Screening films with (001) faces that contain sulfur for a chosen minimum direct gap

Among 13 films with (001) faces that contain sulfur, I searched for one with a minimum direct gap within 0.1 eV of 0.7 eV, calculating the candidates one at a time with PBEsol in Quantum ESPRESSO. For each candidate, the mean nearest-neighbour distance is already known from earlier calculations. I collect these values in the following table.

```
candidate,crystal structure,film,mean nearest-neighbour distance (Å)
Ti3SO5(001),–,"14 Å, S at the surface",1.871
PbS(001),rock salt,8.9 Å,2.856
Pb3Se2S(001),Immm,12.8 Å,2.847
Ti5S2O8(001),–,"12 Å, S at the surface",1.978
Hf3S2O4(001),–,"8 Å, S at the surface",2.123
InS(001),Pnnm,3.9 Å,2.520
Si5S2O8(001),–,"9 Å, S at the surface",1.662
PbSO3(001),Pnma,6.8 Å,1.728
Co2GeSeS2(001),P2_1,16.6 Å,2.222
SrMgS2(001),–,"10 Å, Sr at the surface",2.600
Os3Se4S2(001),–,"9 Å, S at the surface",2.364
SnS2(001),Fd-3m,10.4 Å,2.525
Ca3Mo3S4O8(001),–,"8 Å, S at the surface",1.966
```

I relied on a trend seen in earlier results for films with (001) faces that contain sulfur: where the mean nearest-neighbour distance is larger, the minimum direct gap mostly falls.

For the first candidate, Ti3SO5(001), the minimum direct gap is 2.2 eV.

Since the result is too high, the next candidate has a larger mean nearest-neighbour distance. I chose InS(001) (2.520 Å), which gives 1.5 eV.

Too high, so I looked for a larger mean nearest-neighbour distance and took Pb3Se2S(001) (2.847 Å). The result is 0.7 eV.

This is the crystal sought, with a value that matches 0.7 eV within the tolerance.